We look for the share of Si replaced by Ge that brings the lattice parameter c of W2MoSi6 (C222) to 6.7320 Å, within 0.0090 Å, using PBE calculations in GPAW 26.7.0. Only the settings 0, 16.7, 50, 83.3 and 100 % are available for runs.

At 100 % the first run gives 6.8130 Å.

An extreme setting was tried first, and its value is too high. The search therefore moves to the remaining side, starting with 50 %, which yields 6.7367 Å. This lies within the tolerance of the target, so no further run is needed. Total: two runs.